Adjustment of biaxial strain in the (110) plane to reach a chosen electronic permittivity for C (diamond)

The question addressed here is at which biaxial strain in the (110) plane the electronic permittivity of C (diamond) equals 5.83 to within 0.01. Calculations with PBEsol in the unnamed code are used to answer it. The available runs are restricted to the settings -3, -1.5, 0, +1.5 and +3 %.

The search starts at 0 %, where the result is 5.87. The result lies above the target. To establish the direction, a second calculation is carried out at −1.5 %, which yields 5.83. The value is within the tolerance of the target, so the search stops here, after two runs in total.